Among 9 crystals of space group Pmm2 that contain palladium, I look for one with a shear modulus of 71.88 GPa, within 2.00 GPa, calculating one candidate at a time with SevenNet-l3i5 in SevenNet.

The volume per atom of each candidate is known from earlier calculations and appears in the table below.

| candidate | volume per atom (Å³) |
|---|---|
| MnFe3CoPd3 | 13.5 |
| Cu3Pd3Sn2 | 15.6 |
| MnCoNi3Pd3 | 12.9 |
| Ag3Pd3Sn2 | 17.7 |
| MnFe2Ni7Pd2 | 12.0 |
| Au3Pd3Sn2 | 18.0 |
| MnFe2Ni5Pd4 | 12.7 |
| CoNiCuPd | 12.2 |
| MnCoCu3Pd3 | 13.7 |

The choice follows a trend from earlier results for crystals of space group Pmm2 that contain palladium: a larger volume per atom mostly comes with a lower shear modulus.

I start with MnCoNi3Pd3, which gives 69.07 GPa. Since the result lies below the target, I pick MnFe2Ni5Pd4, whose volume per atom is smaller at 12.7 Å³. It gives 72.36 GPa. This lies within the tolerance, so the search ends with this crystal after two runs.